Pressure required for a target lattice parameter a in ReWS4 (P-6m2)

This record addresses the following question: at which pressure does the lattice parameter a of ReWS4 (P-6m2) reach 3.103 Å, within 0.004 Å? The answer is determined by calculations with rev-vdW-DF2 in VASP. The search is restricted to the computed settings, namely 0, 1.5, 3, 4.5 and 6 GPa.

A first calculation at 0 GPa gives 3.181 Å. As pressure usually shortens the lattice parameters, and the value obtained so far was too high, the search continued with 1.5 GPa. The result was 3.152 Å.

A linear estimate from the last two results places the target near 4.0 GPa. The closest setting, 4.5 GPa, gives 3.117 Å. On a straight line through the last two results, the target lies at approximately 5.7 GPa. At 6 GPa, the closest available setting, the value is 3.104 Å. This value lies within the tolerance of the target, and the search stops after four runs.

For reference, every run described above is collected in the table below, in chronological order.

```
pressure (GPa)  a (Å)
0               3.181
1.5             3.152
4.5             3.117
6               3.104
```